Using the unnamed code with r2SCAN, the workflow calculates the formation energy of 15 crystals of four elements one by one until it finds a value of -0.7805 eV/atom, within 0.1000 eV/atom. The table below lists the mean nearest-neighbour distance of each candidate, as known from earlier calculations.

```
candidate            mean nearest-neighbour distance (Å)
ScGa2InO6 (Imm2)                                    1.98
IrRu7Si6Ge2 (Pm)                                    2.44
ZrTaCN (P3m1)                                       2.24
Hf2Ti2NbC5 (Imm2)                                   2.23
Cu2HgSnTe4 (I-42m)                                  2.64
Hf3Sn3P5N3 (P-6)                                    2.22
Y2ScGaN4 (R3m)                                      2.30
Y2ScAg3O6 (C2/m)                                    2.10
HfTiCN (P4mm)                                       2.19
Sr2HfNbO6 (P4/mmm)                                  2.20
Li3InCo2O6 (C2/m)                                   1.97
NaAuRe2O8 (I-4)                                     1.86
MnPb3Te2Se2 (Pm)                                    2.86
Sc4Au4GeSn3 (P-43m)                                 2.76
BaSrHf2O6 (P4/mmm)                                  2.24
```

Since, among crystals of four elements, the formation energy has mostly been higher where the mean nearest-neighbour distance is larger, the workflow takes this into account when choosing the next candidate.

Starting the search, Sr2HfNbO6 is calculated first and gives -3.3202 eV/atom. With the last result too low, MnPb3Te2Se2 is chosen next for its larger mean nearest-neighbour distance of 2.86 Å. Its calculation gives -0.5758 eV/atom. A linear estimate based on the last two results points to a mean nearest-neighbour distance of about 2.81 Å, so Sc4Au4GeSn3, whose mean nearest-neighbour distance of 2.76 Å is nearest among those left, is calculated next. It gives -0.8354 eV/atom. Since the result lies within the tolerance around the target of -0.7805 eV/atom, this crystal is the one sought, and the search is complete.